Band gap of MgSn3O4 (single layer) as a function of share of Sn replaced by Ge

Calculations with SCAN in VASP 6.6.1 are used to find the share of Sn replaced by Ge that brings the band gap of MgSn3O4 (single layer) to 2.81 eV within 0.01 eV. Only the following settings can be evaluated: 0, 33.3, 66.7 and 100 %.

The search begins at 100 %, which gives 2.56 eV. The opening run was placed at the end of the range and returned a value below the target. This leaves candidate settings on one side only. The run at 66.7 % follows and yields 2.81 eV. The result agrees with the target of 2.81 eV within the tolerance, so no further runs are needed.